This search asks which of 13 crystals of space group P3_121 reaches a mean nearest-neighbour distance of 2.541 Å, with a tolerance of 0.030 Å. The calculations use MACE-MPA-0 in MACE 0.3.16 and treat the candidates one by one. We already know the mean atomic mass for all candidates, and it is listed below.

| candidate | mean atomic mass (u) |
|---|---|
| GaSbO4 | 42.6 |
| CaLi2SiO4 | 18.3 |
| In2O3 | 55.5 |
| SrLi2SiO4 | 24.2 |
| HgO | 108.3 |
| GaAsO4 | 34.8 |
| HgSe | 139.8 |
| GeO2 | 34.9 |
| AlAsO4 | 27.7 |
| SiO2 | 20.0 |
| ZrO2 | 41.1 |
| GeSe2 | 76.9 |
| AlPO4 | 20.3 |

Earlier results for crystals of space group P3_121 show that those with a higher mean atomic mass mostly have a larger mean nearest-neighbour distance as well, and we can use this to guide our choice. For SiO2, the first candidate, the result is 1.626 Å. To bring the value up toward the target, we pick a crystal with a higher mean atomic mass, namely HgSe with 139.8 u. It yields 2.547 Å. So this is the crystal we were looking for, with a result close enough to 2.541 Å. The search took two runs.